**Search over pressure for a target minimum direct gap in K2SnPbBr6 (P4/mmm)**

At which pressure does the minimum direct gap of K2SnPbBr6 (P4/mmm) come to 0.93 eV, within 0.02 eV? Calculations with PBE in VASP 6.6.1 are used to answer this. The available settings were limited to 0, 0.5, 1 and 2 GPa.

At 0 GPa, the first run yields 1.04 eV. Starting at the edge of the range produced a result that was too high. The search therefore continues on the one remaining side with 1 GPa, for which the calculation gives 0.82 eV. From a linear estimate through the last two runs, the target lies near 0.50 GPa, so the next run is at 0.5 GPa, the closest setting available. It gives 0.93 eV. That result lies close enough to 0.93 eV, so no further run is needed.